**Worked exercise: screening crystals that contain nitrogen for a given band gap**

The exercise asked which of 9 crystals that contain nitrogen had a band gap of 1.069 eV, within 0.100 eV. The band gap was calculated with r2SCAN+D3(BJ)-ATM in the unnamed plane-wave code, one candidate at a time.

Before the search, we gathered the mean nearest-neighbour distance of each candidate from earlier calculations:

| candidate | structure | mean nearest-neighbour distance (Å) |
|---|---|---|
| HfWCN | P3m1 | 2.2088 |
| CdCN2 | R-3m | 1.5114 |
| ScInN2 | P3m1 | 2.1135 |
| Sn3N4 | I-43d | 2.0500 |
| Ba6NO3F2 | C2/m | 2.7170 |
| MoN | P6_3/mmc | 2.1524 |
| ZnAlNO | Pca2_1 | 1.8643 |
| Zr3NbN4 | P4/mmm | 2.2408 |
| NbN | I4_1md | 2.2152 |

Among crystals that contain nitrogen, earlier results showed that the band gap was mostly smaller where the mean nearest-neighbour distance was larger. The search followed this trend.

We began with ZnAlNO and obtained 2.776 eV. Since the last result was too high, a candidate with a larger mean nearest-neighbour distance was taken. For Zr3NbN4 (2.2408 Å), 0.000 eV was obtained. According to a straight line through the two latest points, the target corresponded to a mean nearest-neighbour distance near 2.0958 Å. We chose ScInN2, whose mean nearest-neighbour distance of 2.1135 Å came closest, and obtained 1.822 eV. The linear estimate from the last two runs was a mean nearest-neighbour distance of about 2.1661 Å. Among the crystals left, MoN, at 2.1524 Å, was nearest, and its calculation gave 0.000 eV. After four runs, the search was stopped. The results gathered and the guiding rule placed the mean nearest-neighbour distance of the wanted crystal between 2.1135 Å and 2.1524 Å, but no remaining candidate had a value there. Of the crystals computed, ScInN2 came closest, with 1.822 eV.